Goal: find among 10 crystals that contain bromine one with a formation energy of -0.543 eV/atom within 0.060 eV/atom. Candidates are calculated one after another using PBEsol in VASP 6.6.1.

Earlier calculations give the mean nearest-neighbour distance for every candidate. These values are listed here.

```
candidate    structure  mean nearest-neighbour distance (Å)
Rb6Br4O           R-3c                                2.976
K2AgBr3          P-3m1                                3.063
TlCu2Br3          Cmcm                                2.582
CsAu2Br3          Cmcm                                2.791
RbTaBr3       P6_3/mmc                                2.840
La2I3Br3           P-6                                3.164
Ag3BrCl2        I4/mmm                                2.697
K3LiBr4          Pm-3m                                3.186
Cs4IBr3          Im-3m                                3.746
Cs3LuBr3Cl3        R3m                                2.879
```

For crystals that contain bromine, earlier results link mean nearest-neighbour distance and formation energy. A larger mean nearest-neighbour distance mostly means a lower formation energy. The next candidate is chosen on that basis.

1. Candidate 1 is K3LiBr4. The calculated formation energy is -1.726 eV/atom.
2. The result is below the target. TlCu2Br3 has a smaller mean nearest-neighbour distance (2.582 Å) and is tried next. It gives -0.540 eV/atom.

This is the crystal that was looked for. The search ends here.